Finding the biaxial strain in the (0001) plane that gives Ta2C (CdI2 type) the wanted maximum zone-centre phonon frequency without LO shift

The goal is a maximum zone-centre phonon frequency without LO shift of 694.6 cm⁻¹ for Ta2C (CdI2 type), within 0.9 cm⁻¹. We change the biaxial strain in the (0001) plane and calculate the maximum zone-centre phonon frequency without LO shift with LDA, using SIESTA 5.4.2. You can run the calculation at -1.5, -1, -0.5 and 0 %, but at no other setting.

At 0 %, the first run gives 681.5 cm⁻¹. The first run used the setting at one end of the range, and its value is too low. Only settings on one side are left. The next run uses −1 %. It gives 694.2 cm⁻¹. This is within the tolerance, so the search ends.